Calculations with PBE in FLEUR MaX-R8.1 are used, one candidate at a time, to find which of 13 crystals that contain zinc reaches a band gap of 1.36 eV, allowing 0.09 eV. All structures were first relaxed with PBEsol, and the properties were then calculated on those geometries.

The candidates are listed below together with their known mean atomic mass.

| candidate | mean atomic mass (u) |
|---|---|
| Zn2CdSeS2 (P3m1) | 64 |
| MnZnTe2 (Pmmm) | 94 |
| Li2ZnGaAg4 (P4/mmm) | 73 |
| ZnS (R3m) | 49 |
| Mg2ZnCdTe4 (P3m1) | 92 |
| Mg2ZnCdO4 (C2/m) | 36 |
| Rb2MgZnH6 (Fm-3m) | 27 |
| Zn2HgSe3 (Immm) | 95 |
| Hf4Zn3SnO12 (Im-3) | 61 |
| Zn4SeS3 (P3m1) | 55 |
| ZnCdHgSe3 (Imm2) | 103 |
| ZnCdH2F2 (Cmmm) | 36 |
| MgZn2Au (Heusler) | 88 |

Within crystals that contain zinc, previous results suggest that a higher mean atomic mass usually comes with a smaller band gap, so the mean atomic mass serves as a guide.

First to be calculated is Li2ZnGaAg4, which comes out at 0.00 eV. As the result is too low, the search moves to a lower mean atomic mass and takes Mg2ZnCdO4 (36 u), which comes out at 1.95 eV. The last two results, taken on a straight line, point to a mean atomic mass of about 47 u, so ZnS is chosen, whose mean atomic mass of 49 u is closest among those left. It gives 2.25 eV. The result for ZnS moved away from the target, against the rule of thumb, so the mean atomic mass is clearly not all that counts. The search continues nonetheless. As the result is too high, the search moves to a higher mean atomic mass and takes Zn2CdSeS2 (64 u), which comes out at 1.36 eV. This meets the target of 1.36 eV within the tolerance, so this crystal is the match, after four runs.